Selecting from crystals of three elements by target band gap

Target: a band gap of 2.318 eV, within 0.200 eV, among 16 crystals of three elements. Each candidate is calculated in turn using PBE0 in the unnamed code. The candidates are listed below with their mean atomic mass, which is already known.

```
candidate,structure,mean atomic mass (u)
TiNiGe,half-Heusler,59.7
TaVO5,P-1,44.6
Ga2In5As7,R3m,88.4
CaGeO3,R-3,32.1
Ga3AlAs4,R3m,67.0
W2SO5,P4mm,60.0
ZnGeAs2,I-42d,72.0
ZnPbP2,I-42d,83.6
CaPbO3,R-3,59.1
GaCuSe2,I-42d,72.8
Ga2In5P7,R3m,66.5
TiSn3O8,C222,44.3
Hf3TiO8,Immm,59.3
AlGa3P4,R3m,45.0
TiSnO4,I-4m2,38.4
CaSnO3,R-3,41.4
```

For crystals of three elements, earlier data link a higher mean atomic mass to a smaller band gap in most cases, and this steers the selection.

1. The search starts with GaCuSe2, which gives 2.019 eV.
2. The last result is too low, so a crystal with a lower mean atomic mass comes next: Ga3AlAs4, at 67.0 u. It gives 2.123 eV.

The result is close enough to the target, and the search among crystals stops here.